The question is at which number of layers the band gap of WSeS (R3m) reaches 1.80 eV. A tolerance of 0.09 eV is allowed. Calculations with PBE+D3(BJ) in VASP answer it. The available settings are 1, 2, 3 and 5 layers. No others can be used.

The first run is at 5 layers. It gives 0.00 eV. An extreme setting was tried first. The value there is too low. Only one direction is left open. Setting 3 layers is run next. It yields 0.52 eV. Right direction, too small a step. The next run goes further, to 1 layer. It returns 1.79 eV. The target of 1.80 eV is met within the tolerance. The search stops here.